## How to search crystals that contain strontium for a target c-axis Drude plasma energy

Among 9 crystals that contain strontium, we look for one whose c-axis Drude plasma energy comes to 5.51 eV, allowing 0.20 eV either way. We calculate the c-axis Drude plasma energy with r2SCAN in the unnamed plane-wave code, one crystal at a time. Here are the candidates together with their volumes per atom, taken from earlier calculations.

| candidate | volume per atom (Å³) |
|---|---|
| SrGa2Ir3 (P6/mmm) | 17.70 |
| SrSi2 (R-3m) | 24.91 |
| SrIrAs (P6_3/mmc) | 23.23 |
| SrPd2Ge2 (I4/mmm) | 19.92 |
| SrGa3Pt (I4mm) | 20.48 |
| SrAlSi (P-6m2) | 24.94 |
| SrNi2Ge2 (I4/mmm) | 17.83 |
| SrPdAs (P6_3/mmc) | 23.73 |
| SrCdSi (P-6m2) | 27.07 |

Let us use what is already known about crystals that contain strontium. For these crystals, earlier results show that a larger volume per atom mostly comes with a lower c-axis Drude plasma energy, and this helps us decide which candidate to try.

1. Our first choice is SrGa2Ir3, and the calculation gives 8.05 eV.
2. To bring the value down, a crystal with a larger volume per atom is needed. SrGa3Pt, with a volume per atom of 20.48 Å³, gives 4.90 eV.
3. A linear estimate from the last two results suggests a volume per atom of about 19.94 Å³. Among the crystals still left, SrPd2Ge2 is nearest, at 19.92 Å³. Its result is 5.58 eV.

That is within the tolerance, which means we have found the crystal we wanted.